Among 10 crystals that contain indium, I looked for a band gap of 1.435 eV to within 0.060 eV, calculating one candidate at a time with PBE in ABINIT 10.8.3. The atomic positions and cells had been relaxed with PBEsol before I ran these calculations. I started from the known mean atomic mass of each candidate:

| candidate | structure | mean atomic mass (u) |
|---|---|---|
| AlIn3SbAs3 | P3m1 | 90 |
| In3P2N | P3m1 | 70 |
| Y2ScInN4 | R3m | 49 |
| YSc2InN4 | I-4m2 | 44 |
| ScInN2 | I4_1/amd | 47 |
| ScInO3 | R32 | 42 |
| Ga2InBiO6 | P-3m1 | 56 |
| Sc2AlInN4 | I-4m2 | 36 |
| InBAsP | P3m1 | 58 |
| NaLiIn2Te4 | I422 | 96 |

To pick the next candidate, I leaned on a pattern seen in earlier results for crystals that contain indium: where the mean atomic mass is higher, the band gap is mostly smaller. First up is YSc2InN4, with a band gap of 0.757 eV. Falling short of the target, I turned to a crystal with a lower mean atomic mass, Sc2AlInN4 at 36 u. It gives 1.456 eV. That meets the target of 1.435 eV, so this crystal is the one.